Objective: identify which of 8 crystals with the rock-salt structure has a minimum direct gap of 2.411 eV, within 0.100 eV. The minimum direct gap is calculated with vdW-DF-C09 in SIESTA, one candidate at a time. The table below gives the mean atomic mass of every candidate, which is known beforehand.

```
candidate  mean atomic mass (u)
KH                         20.1
RbF                        52.2
LiCl                       21.2
TlCl                      119.9
AgCl                       71.7
NaCl                       29.2
CsCl                       84.2
MgO                        20.2
```

Among crystals with the rock-salt structure, mean atomic mass and minimum direct gap mostly move in opposite directions in earlier results: a higher mean atomic mass goes with a smaller minimum direct gap. The search uses this.

Starting with NaCl, the calculated minimum direct gap is 5.225 eV. Since the value exceeds the target, CsCl is chosen next for its higher mean atomic mass of 84.2 u. Result: 5.089 eV. The last value is too high. Moving to a higher mean atomic mass, the next candidate is TlCl, with 119.9 u. It gives 2.228 eV. After three runs, the search ends with no crystal found. On the evidence and the guiding rule, the required mean atomic mass lies between 84.2 u and 119.9 u, and no remaining candidate has a mean atomic mass in that range. The nearest value obtained was that of TlCl, 2.228 eV.